**Sc (hcp): the biaxial strain in the (10-10) plane at which a target density is reached**

This page records a search for the biaxial strain in the (10-10) plane that gives Sc (hcp) a density of 2.96 g/cm³, within 0.01 g/cm³. All runs were made with r2SCAN in VASP 6.6.1. No settings other than 0, +0.75, +1.5 and +2.25 % are accessible for the runs.

A starting run at 0 % yields 2.99 g/cm³. It is known that stretching a crystal usually lowers its density. With the current value too high, the search was therefore moved to +1.5 %, which gave 2.93 g/cm³. From a straight line through the last two results, the target is expected near +0.75 %. The run is made at +0.75 % and gives 2.96 g/cm³. This result is accepted, as it falls within the tolerance of the target. The search required three runs.